### Exercise: a search through crystals of space group I-4 for a chosen elastic constant C12

Which of 11 crystals of space group I-4 has an elastic constant C12 of 55.6 GPa, within 5.0 GPa? We calculate the elastic constant C12 with SevenNet-l3i5 in SevenNet 0.13.0, one candidate at a time. From earlier calculations we already know the mean nearest-neighbour distance of every candidate. Here they are:

| candidate | mean nearest-neighbour distance (Å) |
|---|---|
| ZrHfGe2O8 | 1.8531 |
| AlInCu2Te4 | 2.6395 |
| LaScTaNbO8 | 1.9749 |
| InAg2BS4 | 2.1860 |
| Si4PbC5 | 1.9299 |
| Zn4SiGeO8 | 1.7925 |
| YMg4NbO8 | 1.9261 |
| Si4SnC5 | 1.9262 |
| Mg4NbInO8 | 1.9236 |
| Si4GeC5 | 1.9070 |
| MgBePb2As4 | 2.4429 |

Earlier results for crystals of space group I-4 show that those with a larger mean nearest-neighbour distance mostly have a lower elastic constant C12. We use this to guide the choice.

Our first run is for Mg4NbInO8, which gives 69.6 GPa. Since we are above the target, we move to a larger mean nearest-neighbour distance and try LaScTaNbO8, with a mean nearest-neighbour distance of 1.9749 Å. This gives 164.2 GPa. Unexpectedly, LaScTaNbO8 lands further from the target than before. The mean nearest-neighbour distance alone does not decide the result. We keep searching. We need a lower result, which points to a larger mean nearest-neighbour distance. AlInCu2Te4, with 2.6395 Å, gives 38.9 GPa. The result is below the target. We therefore pick a crystal with a smaller mean nearest-neighbour distance, MgBePb2As4 (2.4429 Å), and get 42.0 GPa. We need a higher result, which points to a smaller mean nearest-neighbour distance. InAg2BS4, with 2.1860 Å, gives 58.5 GPa. We are within the tolerance now, so the search stops here with this crystal after five runs.